At which biaxial strain in the (001) plane does the density of CsAlO2 (Fd-3m) reach 4.761 g/cm³, within 0.005 g/cm³? This is answered with PBEsol calculations in VASP 6.6.1. Possible runs are restricted to the settings -1, 0, +1 and +2 %.

Run 1 is at +1 %. It gives 4.727 g/cm³. Current value: too low. Because stretching a crystal usually lowers its density, the search moves toward -1 %. Result: 4.794 g/cm³. Drawing a straight line through the last two points puts the target near 0.0 %. We run at 0 %, the closest setting, and get 4.760 g/cm³. The result falls within the tolerance. No further runs are needed.